**A search among crystals that contain zirconium for a prescribed formation energy**

Which of 11 crystals that contain zirconium has a formation energy of -1.946 eV/atom, to within 0.100 eV/atom? To answer this, candidates are calculated one after another with PBEsol in Quantum ESPRESSO 7.5.

Values of the mean nearest-neighbour distance from earlier calculations are listed below for all candidates.

| candidate | structure | mean nearest-neighbour distance (Å) |
|---|---|---|
| Zr3Nb2WN6 | Cmmm | 2.213 |
| ZrHf3N4 | C2/m | 2.242 |
| Zr2TiNb3 | P-6m2 | 2.773 |
| ZrNb7N8 | P2/m | 2.165 |
| ZrTaMoSi6 | P2 | 2.554 |
| ZrHf2CN2 | Pm | 2.258 |
| ZrTaSiGe | Pmm2 | 2.650 |
| Zr3Hf2O10 | I4/mmm | 2.186 |
| ZrHfTiRuN4 | Pm | 2.131 |
| ZrAs | rock salt | 2.703 |
| Zr2TiNbO8 | C222 | 2.010 |

Among crystals that contain zirconium, a larger mean nearest-neighbour distance has in earlier results mostly gone with a higher formation energy, and the selection is guided accordingly. The first calculation, for ZrAs, gives -1.151 eV/atom. The value is above the target. A smaller mean nearest-neighbour distance is therefore sought, and ZrTaMoSi6 (2.554 Å) is calculated next, giving -0.585 eV/atom. Against the expected tendency, ZrTaMoSi6 gives a value further from the target. This shows that the mean nearest-neighbour distance alone does not determine the outcome, and the search proceeds. As the result exceeds the target, the next candidate should have a smaller mean nearest-neighbour distance. ZrHf3N4, at 2.242 Å, is chosen and yields -1.964 eV/atom. The search among the crystals is therefore complete, with this crystal meeting the target of -1.946 eV/atom.